## Searching crystals of space group C222 that contain phosphorus for a given band gap

Out of 10 crystals of space group C222 that contain phosphorus, we want the one with a band gap of 1.455 eV, give or take 0.060 eV. Each candidate gets its own PBEsol run in Quantum ESPRESSO. Each candidate has a known volume per atom from earlier calculations. They are listed below.

| candidate | volume per atom (Å³) |
|---|---|
| Al2BP3 | 17.14 |
| AlGa5P6 | 20.15 |
| Al4Cu2AsPSe4 | 21.38 |
| Al6AsP5 | 20.82 |
| In4Cu2AsPSe4 | 24.92 |
| Ga4Cu2AsPSe4 | 21.42 |
| Ga6AsP5 | 20.47 |
| Al4GaInP6 | 21.10 |
| Sc4Cu2AsPSe4 | 24.41 |
| In6AsP5 | 25.79 |

Here is a useful trend. Among crystals of space group C222 that contain phosphorus, when the volume per atom is larger, the band gap is mostly smaller. Earlier results show this. We follow it.

We start with Ga6AsP5. Its band gap comes out at 1.363 eV. That's below the target. We go for a smaller volume per atom: AlGa5P6, with 20.15 Å³. Result: 1.472 eV. That is within the tolerance of the target. So we have found it, after two runs.